Goal of this workflow: a density of 5.097 g/cm³ (within 0.010 g/cm³) for AlGaInSb3 (Imm2), reached by adjusting the biaxial strain in the (100) plane. Each run is a PBE calculation in VASP. Only the following settings are available for runs: -2, -1, 0, +1 and +2 %.

Running at 0 % first, we obtain 4.957 g/cm³. The result so far is too low. Since stretching a crystal usually lowers its density, the next run moves to −1 %, which gives 5.032 g/cm³. The last two results, joined by a straight line, point to about −1.9 %. Running at the nearest available setting, −2 %, gives 5.101 g/cm³. This meets the target within the tolerance. The search took three runs in total.